## Crystals that contain sulfur screened for a given band gap

This search went through 9 crystals that contain sulfur to find one with a band gap of 1.68 eV, within 0.05 eV, with the band gap obtained for each candidate in turn from evGW0@r2SCAN calculations in VASP. The geometries came from an earlier relaxation with r2SCAN+D3(BJ). The known mean atomic mass of each candidate is given below.

| candidate | structure | mean atomic mass (u) |
|---|---|---|
| SiS2 | CdI2 type | 30.74 |
| ZrHfS4 | P-3m1 | 66.33 |
| Hf2Sn2SeS7 | P3m1 | 74.82 |
| AlIn7S8 | Cm | 67.95 |
| WMo3S8 | Imm2 | 60.68 |
| WMo3SeS7 | Cm | 64.59 |
| WMo3Se4S4 | Cm | 76.32 |
| InPS4 | I222 | 45.67 |
| Sn4TeS7 | P3m1 | 68.91 |

The choice of the next candidate followed earlier results for crystals that contain sulfur, in which a higher mean atomic mass was mostly accompanied by a smaller band gap.

AlIn7S8 was taken first, and its band gap came out at 2.14 eV.

Since the value was too high, the next candidate had a higher mean atomic mass. This was WMo3Se4S4, with a mean atomic mass of 76.32 u, and it gave 1.34 eV.

A straight line through the last two results put the target at a mean atomic mass of about 72.76 u. Of the candidates left, Hf2Sn2SeS7 came nearest, at 74.82 u, and it gave 1.69 eV.

This was the crystal we had been looking for, and the search ended there.